### The refractive index of crystals of two elements: locating a chosen value

Among 12 crystals of two elements, the aim is to find one with a refractive index of 1.66, within 0.06, by calculating the refractive index with PBEsol in VASP 6.6.1 for one candidate after another. Listed below is the minimum direct gap of each candidate, taken from earlier calculations.

| candidate | structure | minimum direct gap (eV) |
|---|---|---|
| NaN3 | R-3m | 4.4 |
| InF3 | R-3c | 4.2 |
| InS | Pnnm | 1.5 |
| SnF3 | Fm-3m | 3.1 |
| SiO2 | P4_12_12 | 5.6 |
| Ta2O5 | Pbam | 2.9 |
| TiO2 | Pbcn | 2.7 |
| Ga2O3 | P3_121 | 1.7 |
| SiO2 | C222_1 | 5.6 |
| KO | P-62m | 2.2 |
| ZnS | zinc blende | 2.1 |
| Li3Sb | P6_3/mmc | 1.8 |

The choice is guided by earlier results for crystals of two elements: in these, a larger minimum direct gap mostly comes with a lower refractive index.

1. Calculated first, Ta2O5 gives 2.00.
2. Next, because the value is too high, comes InF3, whose minimum direct gap of 4.2 eV is larger. Its result is 1.53.
3. With the result below the target, SnF3 is chosen for its smaller minimum direct gap of 3.1 eV. It gives 1.64.

The crystal thus meets the target within the tolerance, and the search ended.